Among 12 crystals of three elements, we look for one with an effective electron mass within 0.04 mₑ of 1.00 mₑ. Calculations with PBE in CP2K 2026.2 are run for one candidate at a time. These calculations use structures that had already been relaxed with LDA. For each candidate the band gap is already known from earlier calculations:

```
candidate          band gap (eV)
CdSnO3 (C2/m)              0.553
GaInS3 (Cm)                1.039
Si2N2O (Cmc2_1)            5.163
ZrWO5 (Cc)                 2.242
AlIn3O6 (R3)               1.940
LaScO3 (P3m1)              3.633
GaInO3 (P6_3/mmc)          1.745
Cd8Se7S (Pm)               0.763
MgZn4S5 (R3m)              2.356
ZrSi5N8 (I-4)              3.430
Tl2TeCl6 (Fm-3m)           2.245
Zn5CdTe6 (C222)            0.545
```

Earlier results for crystals of three elements show that those with a larger band gap mostly have a larger effective electron mass. This guides the choice. The search starts with CdSnO3, which gives 0.14 mₑ. The value falls short of the target, which points to a crystal with a larger band gap. ZrSi5N8 has 3.430 eV, and its calculation gives 1.03 mₑ. This is the crystal we were looking for, so the search ends here.